Among 10 films with (010) faces that contain nitrogen, we look for a band gap of 3.4 eV within 0.1 eV, computing each candidate with PBEsol in the unnamed code.

The table below lists the mean nearest-neighbour distance of each candidate from earlier calculations.

| candidate | crystal structure | film | mean nearest-neighbour distance (Å) |
|---|---|---|---|
| Sc4AlN5(010) | Immm | 4.4 Å | 2.0938 |
| Ta2WCN2(010) | Amm2 | 8.8 Å | 2.1423 |
| GaIn2AsN2(010) | Imm2 | 7.5 Å | 2.1240 |
| Y2ScGaN4(010) | Cm | 6.5 Å | 2.0120 |
| TaCrN2(010) | Cm | 4.1 Å | 1.9587 |
| Si6P2N4O3(010) | – | 8 Å, P at the surface | 1.7067 |
| TiSiN2O(010) | Cc | 11.6 Å | 1.6974 |
| SrN6(010) | Fddd | 8.6 Å | 1.3778 |
| Nb4CN(010) | P2_1/m | 7.8 Å | 2.0915 |
| Sc2AlInN4(010) | Cm | 6.3 Å | 1.9981 |

Among films with (010) faces that contain nitrogen, a larger mean nearest-neighbour distance has mostly gone together with a smaller band gap in earlier results, and the search makes use of this.

The first candidate is Ta2WCN2(010), and its band gap comes out as 0.0 eV. The result lies below the target. We move to a smaller mean nearest-neighbour distance and choose SrN6(010) (1.3778 Å), which yields 3.4 eV. This crystal is the one the search looks for, and the search ends after two runs.